For SiGeP2 (P3m1), the volume per atom should reach 22.51 Å³, give or take 0.06 Å³. The setting varied is the pressure, and each run uses rVV10 in Quantum ESPRESSO 7.5. Runs are available only at the following settings: 0, 0.5, 1 and 2 GPa.

Starting at 0 GPa, the calculation gives 23.76 Å³. Going to 0.5 GPa is the natural next step, because the value is too high and pressure lowers the volume per atom. The run at 0.5 GPa gives 23.36 Å³. A linear estimate based on the last two runs suggests 1.56 GPa. Since 2 GPa is the nearest setting available, that is where the next run goes. It gives 22.47 Å³. The result lies within the tolerance, and the search is finished.